The question is which biaxial strain in the (010) plane gives WSnO5 (Pmn2_1) a volume per atom of 13.102 Å³, allowing a deviation of 0.050 Å³. I answer it with VASP 6.6.1, at the PBEsol level. For this question I am restricted to runs at -4.5, -3, -1.5 and 0 %.

A first calculation at 0 % yields 14.078 Å³. With the value too high at this point, I use the fact that stretching a crystal usually gives it more volume. Accordingly I run -3 % next, which gives 13.408 Å³. From the last two runs, a straight line points to about -4.4 %. At -4.5 %, the nearest available setting, the result is 13.099 Å³. This meets the target of 13.102 Å³ within the tolerance, so no further run is needed.